## Reaching a set mean nearest-neighbour distance in Rb3Sb (P6_3/mmc) by varying the strain along [1-100] under uniaxial stress

I looked for the strain along [1-100] under uniaxial stress at which the mean nearest-neighbour distance of Rb3Sb (P6_3/mmc) hits 3.7061 Å (tolerance 0.0020 Å), using MACE-MPA-0 in MACE. Runs are only available at -4.5, -3, -1.5 and 0 %.

At 0 % the result is 3.7384 Å. So far the result is too high. Because stretching a crystal usually moves its atoms apart, the setting moves to -1.5 %, which gives 3.7262 Å. A linear estimate from the last two runs points to about -4.0 %, so I ran the nearest setting, -4.5 %: 3.7059 Å. Close enough to 3.7061 Å, so that ends the search after three runs.